Which of the crystals that contain tin meets a Young's modulus target

Target Young's modulus 90.25 GPa, tolerance 5.00 GPa, among 12 crystals that contain tin. Calculations one candidate at a time, PET-MAD-S 1.6 in UPET 0.3.1. Candidates and their mean nearest-neighbour distance from prior calculations:

| candidate | mean nearest-neighbour distance (Å) |
|---|---|
| Hf2GeSnC2 (Imm2) | 2.26 |
| AuSn2Pb2 (Aea2) | 2.92 |
| GeSnPb2 (R3m) | 2.80 |
| MgZnSnSe4 (I-4) | 2.49 |
| Zn2SiSnN4 (Pc) | 1.89 |
| CsSnF3 (cubic perovskite) | 2.56 |
| Cu3AuSn4 (C2) | 2.60 |
| MgSn2Sb2 (R-3m) | 2.97 |
| Sn3Te2S (I4/mmm) | 3.00 |
| Si5Ge3SnC3 (Pm) | 2.06 |
| Si6GeSn3 (R3m) | 2.45 |
| Sn5PbTe6 (C2/m) | 3.19 |

For crystals that contain tin, mean nearest-neighbour distance and Young's modulus have mostly moved in opposite directions in earlier results: a larger mean nearest-neighbour distance, a lower Young's modulus. Candidates are picked accordingly. Starting with Cu3AuSn4, the Young's modulus comes out as 72.55 GPa. Being below the target, this result points to a crystal with a smaller mean nearest-neighbour distance. MgZnSnSe4, whose mean nearest-neighbour distance is 2.49 Å, gives 44.69 GPa. MgZnSnSe4 does not follow the rule of thumb: its result is further from the target. Other factors besides the mean nearest-neighbour distance play a part. Since the value is below the target, Hf2GeSnC2 follows, with its smaller mean nearest-neighbour distance of 2.26 Å. It gives 101.29 GPa. A linear estimate through the last two points gives a mean nearest-neighbour distance of about 2.30 Å. Candidate Si6GeSn3 (2.45 Å) is nearest and gives 92.96 GPa. The target was 90.25 GPa, and this crystal meets it. Search stopped after four runs.